**Searching crystals of space group P3m1 that contain selenium for a target elastic constant C44**

The task is to find, among 9 crystals of space group P3m1 that contain selenium, a crystal with an elastic constant C44 of 16 GPa, to within 1 GPa, calculating one candidate at a time with SevenNet-l3i5 in SevenNet 0.13.0.

Here is the formation energy for each candidate, taken from earlier calculations:

```
candidate	formation energy (eV/atom)
Mn4Hg2TeSe5	-0.2961
Cd5HgSe3S3	-0.5470
ZnCd5Se3S3	-0.6255
Cd2SeS	-0.6278
Zn2SeS	-0.7482
Cd4TeSeS2	-0.5671
Mg3Cd3SeS5	-0.9964
Zn4TeSe3	-0.6301
Hg2SeS	-0.1661
```

For crystals of space group P3m1 that contain selenium, earlier results show that the formation energy and the elastic constant C44 mostly move in opposite directions, with a higher formation energy going along with a lower elastic constant C44, and that guides the search.

1. The first candidate is Cd4TeSeS2, with an elastic constant C44 of 12 GPa.
2. Since that is too low, Zn2SeS, with a lower formation energy of −0.7482 eV/atom, is next. Result: 21 GPa.
3. Following a straight line through the last two results lands at a formation energy near −0.6476 eV/atom. Zn4TeSe3, at −0.6301 eV/atom, is the nearest remaining match, and it gives 16 GPa.

That matches the target of 16 GPa, so this is the crystal the search was after.